Using r2SCAN in GPAW, we searched for the strain along [001] under uniaxial stress that brings the band gap of SrY2Si2 (P4mm) to 0.263 eV, with a tolerance of 0.004 eV. The structures used here were relaxed beforehand with PBE. Only the settings -2, -1, 0, +1 and +2 % were available for runs, and no values between them have been computed.

At 0 %, the first calculation returned 0.243 eV. That was lower than wanted, but one run could not show which way to go, so we probed at +2 % as well and found 0.287 eV. From a linear estimate based on the last two runs we expected the target at about +0.9 %, so we ran at +1 %, the closest setting available, and obtained 0.265 eV. Since this is within the tolerance, the search was complete.